The search covers 12 crystals of space group P3m1, looking for a transverse speed of sound of 1.66 km/s with a tolerance of 0.09 km/s. Each candidate is calculated separately with PET-OMAD-S in UPET 0.3.1.

The table below lists the mean nearest-neighbour distance of every candidate, taken from earlier calculations.

\begin{tabular}{lr}
\hline
candidate & mean nearest-neighbour distance (Å) \\
\hline
Si5Ge4Sn3C4 & 2.1624 \\
ZnCd2S3 & 2.4197 \\
Pd4TeSe7 & 2.5264 \\
MgSiN2 & 1.7860 \\
Zn2CdHgS4 & 2.3926 \\
InCuAu2Sb & 2.7045 \\
MgSnN2 & 2.0490 \\
Cd2HgS3 & 2.5271 \\
MgGeN2 & 1.8761 \\
Zn3Te2Se & 2.5335 \\
Cd8Te3SeS4 & 2.5829 \\
TaNb5CN5 & 2.1650 \\
\hline
\end{tabular}

Among crystals of space group P3m1, a larger mean nearest-neighbour distance mostly goes with a lower transverse speed of sound, according to earlier results. The search uses this trend to pick the next candidate.

For Si5Ge4Sn3C4, the first candidate, the result is 3.08 km/s.

The next candidate, Pd4TeSe7, has a larger mean nearest-neighbour distance of 2.5264 Å, chosen because the last result was too high. Its result is 1.65 km/s.

This crystal meets the target of 1.66 km/s, so the search ends after two runs.